Let us find the biaxial strain in the (0001) plane at which Sc4InN5 (R-3m) reaches a mean nearest-neighbour distance of 2.2362 Å, to within 0.0020 Å. We try settings one at a time, calculating each with VASP at the PBEsol level. The available settings are limited to -1.6, -0.8, 0, +0.8 and +1.6 %.

Our first try is at 0 %, and it comes out at 2.2444 Å. The value so far is too high. Since stretching a crystal usually moves its atoms apart, the next setting should be −1.6 %. It gives 2.2263 Å. A linear estimate from the last two runs puts the target at roughly −0.72 %. The nearest setting we can use is −0.8 %, which gives 2.2352 Å. This meets the target of 2.2362 Å within the tolerance, which took three runs in all.